At what strain along [010] under uniaxial stress does the volume per atom of Si5GeN8 (Pm) come to 10.86 Å³, within 0.02 Å³? Calculations with PET-MAD-S 1.6 in UPET 0.3.1 answer this. The available settings are limited to -2.4, -1.2, 0, +1.2 and +2.4 %.

Starting at -2.4 %, the result is 10.53 Å³. Our current value is too low, and stretching a crystal usually gives it more volume. The search therefore moves to -1.2 %, which gives 10.61 Å³. From a straight line through the previous two runs, the estimate is about +2.5 %. The next run is at +2.4 %, as near to it as we can get, giving 10.85 Å³. That is within the tolerance, so the search ends here.